Setting biaxial strain in the (110) plane to reach a chosen mean nearest-neighbour distance in Sr2ZrTiO6 (I4/m)

The aim is to find the biaxial strain in the (110) plane at which Sr2ZrTiO6 (I4/m) attains a mean nearest-neighbour distance of 2.121 Å (tolerance 0.003 Å). Calculations with PBE in Quantum ESPRESSO are used to answer this. Results can be obtained at -3, -1.5, 0, +1.5 and +3 %. Intermediate or additional settings are not available.

The run at -1.5 % returns 2.103 Å. At this stage the result is too low. It is known that stretching a crystal usually moves its atoms apart. The search therefore moves to 0 %, where the value is 2.122 Å.

The target is thereby reached within the tolerance, which ends the search after a total of two runs. By interpolation, a value of precisely 2.121 Å corresponds to roughly -0.08 %.